Task: find the biaxial strain in the (0001) plane at which the volume per atom of Zr2MnCoSe2 (R3m) reaches 16.36 Å³, within 0.02 Å³. Each run calculates the volume per atom with PBE in GPAW. Calculations can be run at -3, -2, -1 and 0 % and at no other settings.

Run 1 at 0 %: 16.82 Å³.

It is known that stretching a crystal usually gives it more volume. As the value so far is too high, −1 % is chosen next and yields 16.65 Å³.

A straight line through the last two runs reaches the target at about −2.7 %. The nearest available setting, −3 %, gives 16.37 Å³.

The result lies within the tolerance of the target, and the search stops after three runs.